Using GPAW 26.7.0 with PBE, we searched for the share of Si replaced by Ge that brought the formation energy of SnSiO4 (P2) to -1.6145 eV/atom, within a tolerance of 0.0300 eV/atom. Only the settings 0, 33.3, 66.7 and 100 % were available for the calculations.

The starting point was 33.3 %, with a result of -1.8212 eV/atom. As the value lay below the target and its dependence on the setting was not yet known, a second point at 66.7 % was calculated. It gave -1.6312 eV/atom. This value fell within the tolerance, so the search was concluded after two runs.